### Crystals that contain germanium: screening for a given band gap

This page records a search among 11 crystals that contain germanium for a band gap of 1.2 eV (tolerance 0.2 eV). Calculations were done one by one with PBE0 in VASP 6.6.1. All structures come from an earlier relaxation with PBE. This table gives the mean atomic mass of each candidate, known before the search.

| candidate | structure | mean atomic mass (u) |
|---|---|---|
| HfGeO4 | P2_1 | 52.5 |
| LiTaGeO5 | Pnma | 42.6 |
| TiGe2O6 | C222 | 32.1 |
| HfGeO4 | P2/c | 52.5 |
| Mg2Ge | antifluorite | 40.4 |
| GeSn2Te3 | P-3m1 | 115.5 |
| GeC | wurtzite | 42.3 |
| SiGe2Sn | P-4m2 | 73.0 |
| Zn3GeTeSe2S | Pm | 73.3 |
| HfSi2GeO8 | P-1 | 36.3 |
| Ge13Sn | Cm | 75.9 |

The choice follows a trend seen earlier among crystals that contain germanium, where a higher mean atomic mass mostly goes with a smaller band gap.

I began with HfGeO4 (P2/c) and got 5.9 eV. That is too high, so next is a crystal with a higher mean atomic mass: Ge13Sn, with 75.9 u. It gives 0.3 eV. The linear estimate from the last two points gives a mean atomic mass of about 72.1 u. Of the remaining crystals, SiGe2Sn comes closest at 73.0 u, with 1.1 eV. That matches the target of 1.2 eV within the tolerance, so this crystal is the one, found after three runs.